## The biaxial strain in the (0001) plane that gives Sc3Ga2InN6 (P3m1) a chosen maximum zone-centre phonon frequency without LO shift

The aim is to find the biaxial strain in the (0001) plane at which the maximum zone-centre phonon frequency without LO shift of Sc3Ga2InN6 (P3m1) reaches 719.1 cm⁻¹, within 4.0 cm⁻¹. Calculations with r2SCAN in the unnamed code answer this. Runs were possible only at the settings -3.6, -2.4, -1.2 and 0 %.

The starting point is 0 %. It gives 678.3 cm⁻¹. Since the first setting lies at one end of the range, a result that is too low leaves only one side open. The search moves to -1.2 %. This run gives 695.5 cm⁻¹.

By a linear estimate, the target lies at roughly -2.8 %. The run is made at -2.4 %, the nearest available setting. It returns 712.9 cm⁻¹. The last step went the right way but not far enough. The next run is at -3.6 %, further on. It gives 730.4 cm⁻¹. Neither -3.6 % nor -2.4 % gives a result within the tolerance. Their results lie on opposite sides of the target of 719.1 cm⁻¹. The closest value is 712.9 cm⁻¹, from -2.4 %. Linear interpolation between them gives approximately -2.8 %.